Calculations with VASP, using rMS-RPBEl, are performed candidate by candidate in order to find which of 11 crystals that contain tin has a density of 4.464 g/cm³, within 0.200 g/cm³. The table below gives the mean atomic mass of each candidate, which is known in advance.

```
candidate           mean atomic mass (u)
GeSn2 (fluorite)                     103
SnS2 (Pbcn)                           61
Ca6SiSnO2 (P4/mmm)                    42
SiSnAs2 (I-42d)                       74
SnPbO3 (R3m)                          75
SiSn (zinc blende)                    73
Ca3SnO (Pm-3m)                        51
SiSn3 (I-42d)                         96
InSn3 (I-42d)                        118
Sn3Bi (I-42d)                        141
GeSn3 (I-42d)                        107
```

In earlier results for crystals that contain tin, the mean atomic masses and densities have mostly risen together, a higher mean atomic mass usually meaning a higher density. The selection follows this pattern. Starting with Ca6SiSnO2, one obtains a density of 3.076 g/cm³. Being too low, the result points towards a higher mean atomic mass. The choice falls on SnS2 (61 u), which gives 4.402 g/cm³. The result agrees with the target of 4.464 g/cm³ to within the tolerance, so this crystal is the one required.